# Crystals of four elements: selection by band gap

Sought: a crystal, out of 13 crystals of four elements, whose band gap is within 0.08 eV of 1.07 eV. Method: PBEsol+D3(BJ). Program: VASP 6.6.1. One candidate per run. The crystal structures were relaxed beforehand with PBEsol. The mean atomic mass of each candidate is already known:

```
candidate	mean atomic mass (u)
AlGa2In3Sb6 (P3m1)	103
InCuAgSn (Pmn2_1)	101
Cs2SnPbF6 (P4/mmm)	71
AlGaInP3 (P3m1)	51
Al3Ga4InAs8 (Pm)	67
CsHSO4 (P2_1/c)	33
Al3Ga4InSb8 (Pm)	91
Al3InSb3As (R3m)	79
Na2Li2TeSe (R3m)	44
Ga2InSb2As (P3m1)	95
AlGaAsN (P3m1)	46
YbTlSeS (R3m)	122
InBAsP (P3m1)	58
```

Earlier results for crystals of four elements show that those with a higher mean atomic mass mostly have a smaller band gap. This guides the choice of candidates.

Run 1: Al3Ga4InAs8, band gap 0.61 eV. Too low. Moving to a lower mean atomic mass, AlGaInP3 (51 u) is calculated next and gives 1.05 eV. This is within the tolerance of the target, so this crystal is the one sought.